Matching a required ionisation energy within films that contain chlorine

Among 14 films that contain chlorine, we look for one whose ionisation energy equals 6.75 eV within 0.10 eV. VASP calculates the ionisation energy at the r2SCAN level for one candidate at a time. A prior PBEsol relaxation fixes the structures used here.

The table below lists the band gap of each candidate from earlier calculations.

| candidate | crystal structure | film | band gap (eV) |
|---|---|---|---|
| Cd2PCl(11-20) | P3m1 | 8.6 Å | 1.2 |
| Sr3Cl2F4(111) | – | 10 Å, Cl at the surface | 6.0 |
| K2BrCl(11-20) | R-3m | 9.0 Å | 4.8 |
| AgCl(001) | rock salt | 10.9 Å | 1.6 |
| PbHCl(11-20) | P6_3/mmc | 5.9 Å | 1.0 |
| Li4BrCl3(010) | C2/m | 9.1 Å | 5.5 |
| BaSrCl4(101) | P4/mmm | 12.3 Å | 5.8 |
| Li3Al3Cl2F10(110) | – | 9 Å, Cl at the surface | 6.1 |
| CsAgCl2(001) | – | 11 Å, Ag at the surface | 3.3 |
| K3S2Cl3O7(010) | – | 8 Å, S at the surface | 3.8 |
| CaClF(111) | – | 8 Å, F at the surface | 5.5 |
| CsRbCl2(110) | P4/mmm | 13.5 Å | 5.3 |
| K3Se2Cl3O7(010) | – | 8 Å, Se at the surface | 2.7 |
| Cs2AgAuCl4(001) | – | 11 Å, Au at the surface | 2.0 |

Earlier results for films that contain chlorine show that a larger band gap mostly goes with a higher ionisation energy. This guides the choice of the next candidate. First, CsAgCl2(001) yields 5.60 eV. The result falls short of the target. We move to a larger band gap and take CsRbCl2(110) (5.3 eV), which yields 6.04 eV. That is too low, so the next candidate has a larger band gap: Li3Al3Cl2F10(110), at 6.1 eV. It gives 8.55 eV. Above target. Next comes Li4BrCl3(010), with a smaller band gap (5.5 eV), and the result is 6.71 eV. That value meets the target, which identifies this crystal and ends the search.